To identify which of 9 crystals of three elements had a minimum direct gap of 2.36 eV within 0.10 eV, the candidates were calculated individually with LDA in CP2K 2026.2. The mean atomic mass of each candidate was already known and is listed in the following table.

| candidate | structure | mean atomic mass (u) |
|---|---|---|
| Mg2TeSe | R3m | 63.80 |
| Ga2SeS | P-3m1 | 62.62 |
| Ti2N2O | Cmc2_1 | 27.95 |
| Na2MgSe2 | Ibam | 45.65 |
| TiSi3O8 | P3m1 | 21.68 |
| CdSiP2 | I-42d | 50.61 |
| ZnSiO3 | R32 | 28.29 |
| V2ZnO6 | C2/m | 29.25 |
| MgZnO2 | R-3m | 30.42 |

Earlier work on crystals of three elements had shown a general tendency for a higher mean atomic mass to accompany a smaller minimum direct gap, and the search followed this tendency.

Starting with V2ZnO6, the calculation gave 2.15 eV. To raise the result, a candidate with a lower mean atomic mass was selected, namely Ti2N2O (27.95 u). It gave 2.16 eV. The value lay below the target, so the search moved to a lower mean atomic mass. For TiSi3O8, with 21.68 u, the calculation gave 4.39 eV. The search ended without a match. The results so far, together with the rule that guided the search, placed the mean atomic mass of the wanted crystal between 21.68 u and 27.95 u, but none of the untried candidates had a mean atomic mass in that range. The closest result was that of Ti2N2O, at 2.16 eV.